A target volume per atom among crystals of space group Fm-3m that contain chlorine

Which of 11 crystals of space group Fm-3m that contain chlorine has a volume per atom of 31.85 Å³, within 0.60 Å³? We calculate the volume per atom for one candidate at a time with PBE in VASP.

The mean atomic mass needs no new calculation. The values for all candidates are these:

| candidate | mean atomic mass (u) |
|---|---|
| K2PtCl6 | 54.00 |
| Cs2CdHgCl6 | 79.15 |
| Cs2KScCl6 | 56.26 |
| Li6NiCl8 | 25.60 |
| Cs2NaLuCl6 | 67.65 |
| Cs2InBiCl6 | 80.23 |
| K2SnCl6 | 45.51 |
| Cs2GeCl6 | 61.24 |
| Li6CoCl8 | 25.61 |
| YAg2AuCl6 | 71.43 |
| Rb2ZrCl6 | 52.76 |

Previous results for crystals of space group Fm-3m that contain chlorine point to a simple trend, in which those with a higher mean atomic mass mostly also have a larger volume per atom. The choice of candidates follows this trend.

Our first choice is Cs2KScCl6. Its volume per atom is 33.90 Å³. The value is too high. Rb2ZrCl6 has a lower mean atomic mass, namely 52.76 u, so it comes next, giving 31.62 Å³. This crystal meets the target of 31.85 Å³ within the tolerance, which ends the search after two runs.